### The band gap of crystals that contain indium and a search for a chosen value

This search asks which of 9 crystals that contain indium reaches a band gap of 3.59 eV, within 0.10 eV. We use TPSS in VASP and calculate one candidate at a time. Keep in mind that a different method, LDA, was used to relax the crystal structures before these calculations were done. We do not need to calculate the mean atomic mass, because it is already known for all candidates, and the table lists it.

```
candidate   structure  mean atomic mass (u)
InGaZnO4          R3m                 44.85
GaIn2AsN2        P3m1                 67.05
In2SiGeO7          Cm                 40.21
Al3InN4          Cmmm                 31.47
Ga2InSbAs2       P3m1                 87.64
AlGaIn2O6          R3                 42.23
AlIn3O6            R3                 46.74
InGeBiS4        I-4m2                 74.95
InPt2As        Pmn2_1                144.98
```

Our choice was guided by earlier results for crystals that contain indium, which show that those with a higher mean atomic mass mostly have a smaller band gap.

1. The first candidate is GaIn2AsN2, and its band gap comes out as 0.00 eV.
2. We need to bring the value up, so the next crystal should have a lower mean atomic mass. We pick Al3InN4 (31.47 u) and get 3.52 eV.

This crystal is therefore the one we set out to find, with 3.59 eV as the target, and no further candidates needed checking.